# Screening of crystals that contain nitrogen for a chosen effective hole mass

Which of 14 crystals that contain nitrogen reaches an effective hole mass of 2.71 mₑ? A deviation of up to 0.09 mₑ is accepted. The candidates are calculated one after the other, using HSE06+D3 in VASP 6.6.1.

Input data: the minimum direct gap of each candidate, from earlier calculations.

```
candidate  structure  minimum direct gap (eV)
HC4IN            P-1                    2.207
H2SeC4N       P2_1/c                    3.722
CuCN            P6mm                    3.454
H3C4S2NO         P-1                    2.049
H4SeCN2      P-42_1m                    4.699
TiN2O6F2       P-3m1                    3.010
H4CN2O       P-42_1m                    6.692
H2C4NO        P2_1/c                    4.162
FeSn2C6N6        P-3                    4.980
AuCN            P6mm                    2.925
H4CSN2       P-42_1m                    5.190
H4C8N            P-1                    2.262
H4SeCN2       Pmc2_1                    4.034
TeH5C5N3         P-1                    2.094
```

For crystals that contain nitrogen, earlier results link the minimum direct gap to the effective hole mass. A larger minimum direct gap mostly means a larger effective hole mass. Candidates are chosen accordingly.

The search starts with CuCN. The calculated effective hole mass is 2.02 mₑ. The value lies below the target. So the next candidate should have a larger minimum direct gap. H2C4NO is chosen, at 4.162 eV. Its result is 2.67 mₑ. The condition is fulfilled by this crystal. No further candidates are examined.